**Target electron affinity search across films with (11-20) faces that contain arsenic**

Goal: find which of 14 films with (11-20) faces that contain arsenic has an electron affinity of 4.4 eV, within 0.1 eV. We calculate the electron affinity one candidate at a time with PBE in GPAW 26.7.0. The table lists the band gap of every candidate, taken from earlier calculations.

\begin{tabular}{lrrr}
\hline
candidate & crystal structure & film & band gap (eV) \\
\hline
In3AsP2(11-20) & P3m1 & 8.5 Å & 1.071 \\
AlBSbAs(11-20) & R3m & 5.8 Å & 0.000 \\
Al2SbAs(11-20) & R3m & 8.5 Å & 0.931 \\
CaCd2As2(11-20) & P-3m1 & 4.5 Å & 1.049 \\
Ga2InSbAs2(11-20) & P3m1 & 6.4 Å & 0.343 \\
In3As2P(11-20) & P3m1 & 4.3 Å & 1.627 \\
Al5B5As2N8(11-20) & – & 7 Å, As at the surface & 1.427 \\
AlInAs2(11-20) & R3m & 6.3 Å & 0.484 \\
GaIn2Sb2As(11-20) & P3m1 & 4.5 Å & 1.162 \\
BeSnAs2(11-20) & R3m & 4.0 Å & 0.819 \\
GaBAs2(11-20) & R3m & 3.7 Å & 1.372 \\
AlIn2AsP2(11-20) & P3m1 & 6.2 Å & 0.713 \\
CaCdAsCl(11-20) & P-6m2 & 4.7 Å & 2.185 \\
Al2Ga3As5(11-20) & R3m & 8.1 Å & 1.115 \\
\hline
\end{tabular}

Earlier results for films with (11-20) faces that contain arsenic show that those with a larger band gap mostly have a smaller electron affinity. This guides the choice of candidates.

AlIn2AsP2(11-20) goes first, with an electron affinity of 4.6 eV.

Above target, so a larger band gap is next: Al2SbAs(11-20) (0.931 eV) gives 4.1 eV.

We fit a straight line to the last two results and find a band gap of about 0.800 eV. Among the rest, BeSnAs2(11-20) (0.819 eV) is nearest. It gives 4.4 eV.

BeSnAs2(11-20) yields 4.4 eV, close enough to 4.4 eV. Done after three runs.